**Setting the volume per atom of Pd2Ge (P-62m) through the share of Ge replaced by Si**

This section determines, by calculation with PBEsol in VASP 6.6.1, the share of Ge replaced by Si that gives Pd2Ge (P-62m) a volume per atom of 14.53 Å³ to within 0.04 Å³. At settings other than 0, 33.3, 66.7 and 100 %, no runs could be done.

The calculation at 0 % serves as a starting point and gives 14.74 Å³.
The value from the first run is too high, and that run used the extreme setting. Accordingly, the search continues on the one remaining side with 66.7 %, which gives 14.17 Å³.
A linear estimate from the last two results places the target near 25 %. The run is made at 33.3 %, the closest available setting, and yields 14.51 Å³.
With this value the tolerance is met, and the search is complete.